Aim: find the biaxial strain in the (001) plane at which Li9BiSb2 (Immm) has an in-plane stress of 0.58 GPa, within 0.10 GPa. Method: SevenNet-l3i5, run in SevenNet 0.13.0. The available settings are -1.5, -0.75, +0.75 and +1.5 %, and no others.

The first run, at -0.75 %, gives -0.58 GPa. The value so far is too low. Since more stretching needs more tensile stress, the next setting is +1.5 %, on the side this points to. It gives 1.05 GPa. A straight line through the last two runs reaches the target at about +0.85 %. The nearest available setting, +0.75 %, gives 0.54 GPa. This lies close enough to the target of 0.58 GPa, and the search stops after three runs.